At what pressure does the mean nearest-neighbour distance of LiZnAs (half-Heusler) reach 2.52 Å, within 0.01 Å? To be settled by r2SCAN calculations in VASP. We are restricted to 0, 1.5, 3, 4.5 and 6 GPa. Any other setting cannot be run.

Began at 0 GPa and got 2.56 Å. The result is too high, and pressure usually brings the atoms closer together. Moved to 3 GPa accordingly, which gives 2.52 Å. 2.52 Å at 3 GPa meets the target of 2.52 Å. Done in two runs.